For Si7C (P-43m), which biaxial strain in the (111) plane gives a strain normal to the plane of 0.785 %? Within 0.080 % is close enough. Calculations with PBEsol in VASP will tell. Bear in mind that the runs are limited to -1.6, -0.8, +0.8 and +1.6 %.

At −0.8 %, the starting point, the value is 0.387 %. So far the value is too low. Since a crystal that is stretched in a plane usually gets thinner across it, the search moves to −1.6 %. The result is 0.799 %. This meets the target of 0.785 %. We stop here.